Calculations with PBEsol (VASP) are used to find the share of Se replaced by Sb that brings the lattice parameter c of GeSeS (Cc) to 6.0788 Å, within 0.0050 Å. Calculations are available only at the following settings: 0, 8.33, 12.5 and 25 %.

An initial run at 0 % gives 6.0463 Å. An extreme setting was tried first. Its result was too low, which leaves only the settings on one side of it. Of these, 12.5 % is run next and gives 6.0815 Å. This meets the target of 6.0788 Å within tolerance, and the search stops.